Finding the strain along [010] under uniaxial stress that gives WMo5N6 (C2/m) a target density

For WMo5N6 (C2/m), I want the strain along [010] under uniaxial stress that puts the density at 10.445 g/cm³, within 0.010 g/cm³. The runs use PBEsol in the unnamed code. My calculations cover -2, -1, 0, +1 and +2 % and nothing else.

I start at +1 %, which gives 10.497 g/cm³.

The value so far is too high. Since stretching a crystal usually lowers its density, I moved to +2 %, which gave 10.447 g/cm³. This falls within the tolerance, so I ended the search.